## The lattice parameter c of ZnTe (wurtzite) as a function of pressure

The question is at which pressure the lattice parameter c of ZnTe (wurtzite) reaches 6.83 Å, within 0.01 Å. Calculations with bond-order in LAMMPS 22 Jul 2025 answer it. Calculations are available only at 0, 1.5, 3 and 4.5 GPa, so the answer must be chosen from these settings.

At 0 GPa, the starting point, the result is 6.97 Å. The value so far is too high. Since pressure usually shortens the lattice parameters, the next run uses 1.5 GPa, which gives 6.92 Å.

A linear estimate places the target at about 4.2 GPa. At 4.5 GPa, the nearest available setting, the result is 6.83 Å. This meets the target of 6.83 Å within the tolerance, and no further runs are needed.